For MgZn2O3 (I-4m2), we search for the biaxial strain in the (100) plane that brings the density to 4.776 g/cm³. A result within 0.006 g/cm³ counts as a match. The method is PET-MAD-S 1.6, and the program is UPET 0.3.1. The runs are limited to -0.5, 0, +0.5 and +1 %.

We start at 0 %. The result is 4.761 g/cm³. It is known that stretching a crystal usually lowers its density. The current value is too low, so the next setting was -0.5 %. This run gave 4.789 g/cm³. -0.5 % and 0 % are neighbouring settings. Their results enclose the target of 4.776 g/cm³. Still, both miss the tolerance. The nearer result is for -0.5 %, at 4.789 g/cm³. A straight line between them meets the target at about -0.27 %.